Searching crystals that contain lutetium for a target band gap

We look for a band gap of 0.841 eV, within 0.200 eV, among 12 crystals that contain lutetium. One crystal is calculated at a time. The method is r2SCAN, and the program is the unnamed code.

Each candidate has a known volume per atom from previous calculations. The table shows these values.

| candidate | volume per atom (Å³) |
|---|---|
| LuGa2InO6 (P-3m1) | 11.704 |
| LuTaS2 (P-6m2) | 20.904 |
| Lu3Sc5Se (P-62m) | 24.750 |
| LuInPd (P-62m) | 20.781 |
| LuScSi2O7 (C2) | 11.971 |
| Lu6AlGaO12 (R-3) | 12.544 |
| Li2LuInO4 (I-4m2) | 11.311 |
| Lu3GaO6 (R-3) | 12.754 |
| Cs3La2LuS6 (C2/m) | 31.181 |
| LaLuGa2O6 (R32) | 11.292 |
| LuMoO4 (Cmmm) | 12.521 |
| LuSiO (R-3m) | 16.213 |

Earlier results for crystals that contain lutetium show a trend. Those with a larger volume per atom mostly have a smaller band gap. This trend guides the choice of candidates. The first crystal tried is LuGa2InO6, with a band gap of 2.409 eV. The result is above the target. The next candidate should have a larger volume per atom. That is Lu3GaO6, at 12.754 Å³, which gives 4.439 eV. This goes against the rule of thumb. Lu3GaO6 moved the result away from the target. Factors other than the volume per atom play a part. Since the value exceeds the target, the next candidate is Lu3Sc5Se, whose volume per atom is larger at 24.750 Å³. Its result is 0.000 eV. The last two results, joined by a straight line, suggest a volume per atom of about 22.477 Å³. LuTaS2 is nearest among those left, at 20.904 Å³. It gives 0.000 eV. This lies below the target. Next is LuSiO, whose volume per atom is smaller, at 16.213 Å³. Its result is 0.883 eV. This crystal reaches 0.841 eV within the tolerance. The search stops here.